A crystal with a longitudinal speed of sound of 8.884 km/s, within 0.200 km/s, is sought among 12 crystals of space group Immm. One candidate at a time is calculated with MACE-MPA-0+D3(BJ) in MACE 0.3.16. For each candidate, the volume per atom has been calculated before. These values are summarised in the table that follows.

```
candidate  volume per atom (Å³)
YSc2In2N5                12.440
Li2AgCl3                 18.177
Mg6SiGe2                 20.645
Si3SnO8                   9.054
YSc2N3                   12.387
SrCa2O3                  15.773
Ba3SrO8                  16.497
LuTaO4                   12.792
HfSi2SnO8                10.052
Mg2SnTe3                 27.284
Si2GeSnO8                 9.410
Mg6SiSn2                 23.370
```

Among crystals of space group Immm, a larger volume per atom mostly goes with a lower longitudinal speed of sound. This is known from earlier results. We use it to choose the next candidate.

The search starts with Mg6SiGe2, which gives 6.142 km/s. The result is below the target. A smaller volume per atom is chosen next: YSc2N3, with 12.387 Å³, which gives 8.800 km/s. This value is within the tolerance. The search ends with this crystal, after two runs.